The question is which of 12 crystals of space group I4/mcm has a volume per atom of 37.1 Å³, within 1.0 Å³. The volume per atom was calculated for one candidate at a time, with PBE in the unnamed code. The mean atomic mass is already known for all candidates:

<table>
<tr><th>candidate</th><th>mean atomic mass (u)</th></tr>
<tr><td>AlN</td><td>20.5</td></tr>
<tr><td>Be2Tl</td><td>74.1</td></tr>
<tr><td>Hf5S3</td><td>123.6</td></tr>
<tr><td>SnSe</td><td>98.8</td></tr>
<tr><td>Rb4BaSe3</td><td>89.5</td></tr>
<tr><td>VN2</td><td>26.3</td></tr>
<tr><td>Ba</td><td>137.3</td></tr>
<tr><td>PtSe2</td><td>117.7</td></tr>
<tr><td>MgS</td><td>28.2</td></tr>
<tr><td>HfO2</td><td>70.2</td></tr>
<tr><td>NaSb2</td><td>88.8</td></tr>
<tr><td>P</td><td>31.0</td></tr>
</table>

For crystals of space group I4/mcm, previous results indicate that the mean atomic mass and the volume per atom tend to rise together: where the mean atomic mass is higher, the volume per atom is mostly larger as well. This informs the order of candidates. The calculation for P, the first candidate, gives 20.9 Å³. Since the result is below the target, I chose a crystal with a higher mean atomic mass, namely HfO2 (70.2 u), which gave 11.0 Å³. Contrary to the expected trend, HfO2 took the result further from the target. The mean atomic mass alone does not decide the outcome. Since the result is below the target, I chose a crystal with a higher mean atomic mass, namely Ba (137.3 u), which gave 64.8 Å³. A linear estimate from the last two points places the target near a mean atomic mass of 102.8 u. The closest remaining candidate is SnSe, at 98.8 u, which yielded 45.4 Å³. Draw a straight line through the last two points. It reaches the target at a mean atomic mass of roughly 82.3 u. NaSb2, at 88.8 u, is the closest match left. It gives 28.3 Å³. A linear estimate from the last two results points to a mean atomic mass near 93.9 u. The closest remaining candidate is Rb4BaSe3, at 89.5 u, which gives 36.8 Å³. This is the crystal in question, and the search ends after six runs.